At which biaxial strain in its plane does the mean nearest-neighbour distance of PtSe2 (single layer) come to 2.577 Å, within 0.002 Å? We run PBE calculations in SIESTA 5.4.2 to find out. We restrict the search to -1.5, 0, +1.5 and +3 %, since the setup allows runs at these settings only.

We begin with a run at 0 %, which gives 2.552 Å. The last run leaves the value too low. It is known that stretching a crystal usually moves its atoms apart. Accordingly, the next run takes +1.5 %, giving 2.564 Å. By a linear estimate, the target lies at about +3.1 %. The run at +3 %, the nearest available setting, gives 2.577 Å. The result matches 2.577 Å within the tolerance, and the search stops after three runs.